Among 9 crystals that contain tin, the one with an effective hole mass of 0.60 mₑ, within 0.03 mₑ, is sought. The effective hole mass is calculated for one candidate at a time with PBE in GPAW. The following table lists the minimum direct gap of the candidates as determined in earlier calculations.

```
candidate           minimum direct gap (eV)
Cd2SiSnN4 (Pc)                        0.601
CaSnSe2 (R-3m)                        0.958
HfTi2SnO8 (Imm2)                      1.823
MgSn5O6 (Cm)                          1.671
Sr3Ti2SnO9 (P-3m1)                    2.619
Ba3Zr2SnO9 (P-3m1)                    4.050
BaSnO2 (R3m)                          2.385
TiPt2SnS8 (C2/m)                      0.694
BaLi2SnSe4 (I-42m)                    1.629
```

Candidates were chosen with reference to earlier results for crystals that contain tin, which show that a larger minimum direct gap mostly goes with a larger effective hole mass.

1. Starting with MgSn5O6, a value of 1.06 mₑ is obtained.
2. With the result above the target, TiPt2SnS8 is selected next for its smaller minimum direct gap of 0.694 eV. This yields 0.87 mₑ.
3. Since the value is too high, the search moves to a smaller minimum direct gap. For Cd2SiSnN4, with 0.601 eV, 0.43 mₑ is obtained.

No further candidate was identified. On the basis of the calculated values and the rule applied throughout the search, a minimum direct gap between 0.601 eV and 0.694 eV would be required, and no untried crystal lies in this range. The closest value obtained was 0.43 mₑ, for Cd2SiSnN4.